I looked for the pressure that brings the mean nearest-neighbour distance of ZnCu (CsCl type) to 2.46 Å, within 0.01 Å, using PBE+D3 in CP2K. Runs are limited to 0, 4, 8 and 12 GPa, and no other settings are available.

I started at 0 GPa and got 2.53 Å. The value so far is too high. Since pressure usually brings the atoms closer together, the next setting to try is 8 GPa, which gave 2.48 Å. A straight-line fit to the last two runs points to about 11.2 GPa. The nearest setting is 12 GPa, with a result of 2.46 Å. This one is inside the tolerance, which ends the search.